Selection of a crystal from crystals of four elements for a set transverse speed of sound

A search was made among 13 crystals of four elements for a transverse speed of sound of 3.6 km/s, within 0.1 km/s, with each candidate calculated in turn using MACE-MPA-0 in MACE. Earlier calculations had already provided the volume per atom for each candidate, as shown below.

| candidate | volume per atom (Å³) |
|---|---|
| FeCoNiPd (Pmmm) | 12.5 |
| InSnPS6 (R3) | 21.3 |
| V3MnAl2B4 (Cm) | 10.0 |
| Zn3HgTe2S2 (P3m1) | 26.4 |
| BaSr2Hf3O9 (P-3m1) | 14.4 |
| AlGaIn2Se6 (R3) | 23.9 |
| Al8CoNi4Ag (P2/m) | 13.8 |
| MgGeAsP (P-4) | 23.9 |
| SrHf2PbO6 (Pmm2) | 14.4 |
| HfTa2Mo2C5 (C2/m) | 11.2 |
| DyTlTeSe (R3m) | 32.5 |
| Ta3Nb3C5N (Pm) | 12.0 |
| VCrMo2N4 (P-3m1) | 9.4 |

For crystals of four elements, previous results indicated that the volume per atom and the transverse speed of sound mostly moved in opposite directions, those with a larger volume per atom having a lower transverse speed of sound. This informed the selection.

The search began with HfTa2Mo2C5, which gave a transverse speed of sound of 4.0 km/s. Being too high, the result led to the choice of BaSr2Hf3O9, a crystal with a larger volume per atom of 14.4 Å³, which yielded 3.6 km/s. The crystal was therefore the one sought, and the search concluded.